Screening crystals of space group I4/mmm that contain nitrogen by elastic constant C33

To identify which of 9 crystals of space group I4/mmm that contain nitrogen has an elastic constant C33 of 419.1 GPa within 7.0 GPa, we calculate the candidates one at a time with PBEsol in Quantum ESPRESSO 7.5.

The table below lists the volume per atom of each candidate from earlier calculations.

\begin{tabular}{lr}
\hline
candidate & volume per atom (Å³) \\
\hline
Ti2N2O & 13.9 \\
Sc2AlN3 & 10.3 \\
Li2SiN2 & 13.6 \\
Sc3GaN4 & 10.8 \\
Sc3InN4 & 11.5 \\
Sc3AlN4 & 10.5 \\
Ca2ZnN2 & 15.6 \\
Y2InN3 & 13.8 \\
Ca2BeN2 & 14.2 \\
\hline
\end{tabular}

The choice follows a trend from earlier results for crystals of space group I4/mmm that contain nitrogen: those with a larger volume per atom mostly show a lower elastic constant C33.

1. The first candidate, Y2InN3, gives 312.3 GPa.
2. To bring the value up, we select Sc3InN4, whose volume per atom of 11.5 Å³ is smaller, and obtain 361.6 GPa.
3. Being below the target, this points to a crystal with a smaller volume per atom, and Sc3AlN4, at 10.5 Å³, yields 431.8 GPa.
4. The last two results place the target at a volume per atom of about 10.7 Å³ on a straight line. Nearest among the remaining crystals is Sc3GaN4 (10.8 Å³), which gave 376.9 GPa.

Search terminated without result. From the results so far and the search rule, the sought crystal should have a volume per atom between 10.5 Å³ and 10.8 Å³. None of the untried candidates falls in this interval. Closest value obtained: 431.8 GPa, for Sc3AlN4.